### Which pressure gives Mg2Ni (P6_222) the wanted density

Here is how I found the pressure at which Mg2Ni (P6_222) has a density of 3.88 g/cm³, to within 0.03 g/cm³. All runs were done with SevenNet-0 in SevenNet. The settings open to us are 0, 5, 10, 15 and 20 GPa, and no other values can be run.

To begin with I tried 5 GPa, which gave 3.69 g/cm³. The value so far was too low, and since pressure raises the density, the next setting had to lie on the side that corrects this. I chose 15 GPa, which gave 4.01 g/cm³. From a linear estimate based on the last two runs, the target should lie near 10.9 GPa, so I went to the nearest available setting, 10 GPa, and got 3.86 g/cm³. Since this lies within the tolerance, the search was complete after three runs.

The runs I mentioned are gathered in the following table, in the same order as I ran them.

| pressure (GPa) | density (g/cm³) |
|---|---|
| 5 | 3.69 |
| 15 | 4.01 |
| 10 | 3.86 |